This section determines the share of Co replaced by Ir at which the lattice parameter a of AlCo (CsCl type) reaches 2.9244 Å, within 0.0090 Å. The answer is obtained from LDA calculations in Quantum ESPRESSO 7.5. The available runs are restricted to the settings 0, 33.3, 66.7 and 100 %.

The first run, at 100 %, gives 2.9706 Å.
Because the initial run was made at the extreme setting and its value was too high, the search could continue in one direction only. At 33.3 % the value is 2.8638 Å.
A linear estimate from the last two runs places the target near 71 %. The closest setting available, 66.7 %, yields 2.9228 Å.
The target of 2.9244 Å is reached at 66.7 %, where the result is 2.9228 Å, after three runs.